For PbO2 (rutile), the biaxial strain in the (110) plane giving a density of 9.438 g/cm³ within 0.010 g/cm³ is located with PBEsol calculations in Quantum ESPRESSO. The accessible settings are limited to -0.5, 0, +0.5 and +1 %.

We start at 0 %, which gives 9.359 g/cm³. The current value is too low, and stretching a crystal usually lowers its density. Accordingly, -0.5 % is tried next and yields 9.435 g/cm³. The result matches the target of 9.438 g/cm³ within tolerance, and no further runs are needed.